We look for the strain along [0001] under uniaxial stress that brings the mean nearest-neighbour distance of PtIr6 (R-3m) to 2.7154 Å, to within 0.0006 Å, with PBE calculations run in Quantum ESPRESSO 7.5. Only -0.5, 0, +0.5 and +1 % are available as settings for the runs.

The run at 0 % comes first and returns 2.7203 Å. So far the result is too high, and stretching a crystal usually moves its atoms apart. The search therefore moves to -0.5 % and obtains 2.7154 Å. That meets the target 2.7154 Å within the tolerance. Search complete after two runs.